# Tuning the volume per atom of AlRh (CsCl type) by pressure

For AlRh (CsCl type) we search for the pressure that gives a volume per atom of 13.62 Å³ within 0.04 Å³. Each run is a PBE calculation in SIESTA 5.4.2. Calculations can be done at 0, 3, 6 and 12 GPa, and at no other setting.

A first calculation at 6 GPa yields 13.21 Å³.
The value so far is too low. Since pressure lowers the volume per atom, the next setting to try is 3 GPa, which gives 13.41 Å³.
A straight line through the last two runs reaches the target at about −0.1 GPa. The nearest setting we can use is 0 GPa, and it gives 13.61 Å³.
This is close enough to the target of 13.62 Å³, and the search stops after three runs.